Search among crystals that contain strontium for a crystal with a set mean nearest-neighbour distance

It is to be found which of 17 crystals that contain strontium reaches a mean nearest-neighbour distance of 2.7113 Å to within 0.0600 Å. For this, MACE-MPA-0 calculations in MACE are run on one candidate at a time.

The table below lists the known mean atomic mass of each candidate.

| candidate | mean atomic mass (u) |
|---|---|
| SrAg4P2 (R-3m) | 83.01 |
| BaSrHf6O12 (R3m) | 74.39 |
| SrSi2 (P6/mmm) | 47.93 |
| BaSrTi2O6 (R3m) | 41.67 |
| Ba2Sr7 (P-3m1) | 98.67 |
| BaSrZrTiO6 (Pmmm) | 46.00 |
| Sr2ScMnO5F (Pmmm) | 37.41 |
| KSr2AsCl2 (P-6m2) | 60.03 |
| Sr2CrReO6 (Fm-3m) | 50.94 |
| SrMg (CsCl type) | 55.96 |
| BaSrGa2As2 (Pm) | 85.71 |
| BaSrHfPbO6 (Pmmm) | 70.66 |
| Sr2Sn2As3Cl3 (Cm) | 74.38 |
| SrCaAsH (Pmmm) | 50.91 |
| Sr3HfNb2O9 (Cmmm) | 51.41 |
| SrTi2PbO6 (Cmcm) | 48.65 |
| SrSeS (Cmmm) | 66.22 |

Earlier results for crystals that contain strontium show that those with a higher mean atomic mass mostly have a larger mean nearest-neighbour distance. This trend is used to guide the choice of candidates.

A first calculation was made for Sr3HfNb2O9, giving 2.2139 Å. To bring the result up, a candidate with a higher mean atomic mass is needed. The next calculation is for BaSrHfPbO6, with a mean atomic mass of 70.66 u, and gives 2.2651 Å. Since the result was too low, SrAg4P2 was chosen next for its higher mean atomic mass of 83.01 u. A value of 2.7128 Å was obtained. With this result, the crystal sought is identified, and the search is stopped.